**On the biaxial strain in the (0001) plane at which Si3Ge3N8 (P-6) attains a prescribed density**

We seek the biaxial strain in the (0001) plane at which Si3Ge3N8 (P-6) attains a density of 4.404 g/cm³, within 0.010 g/cm³, using PBEsol calculations in the unnamed plane-wave code. Calculations are, however, available only at -1.2, 0, +1.2 and +2.4 %, so the answer must be drawn from these settings alone.

Starting at 0 %, one obtains 4.320 g/cm³.

It is known that stretching a crystal usually lowers its density. As the result obtained so far is too low, the search moves accordingly to -1.2 %, where the value is 4.401 g/cm³. As this is within the tolerance of the target, the search is complete, having required two runs in all.